Suppose we need the minimum direct gap of AlN (wurtzite) to be 4.30 eV, to within 0.05 eV. At which biaxial strain in the (0001) plane does that happen? Calculations with WC in SIESTA 5.4.2 can tell us. You cannot pick any value you like here. Runs are possible at -1.2, 0, +1.2 and +2.4 %, and at no other settings.

Our first try is at +1.2 %, and it gives 3.95 eV. This value is below the target, and one point alone does not show the direction to move. A second run at 0 % gives 4.21 eV.

The last step went the right way but not far enough, so we go further, to -1.2 %. This gives 4.47 eV. At the end we have to accept that no setting fits. The target, 4.30 eV, falls between the results for the neighbouring settings -1.2 % and 0 %, and neither is within the tolerance. Closest is 0 %, at 4.21 eV. If we join the two results with a straight line, it crosses the target at about -0.4 %.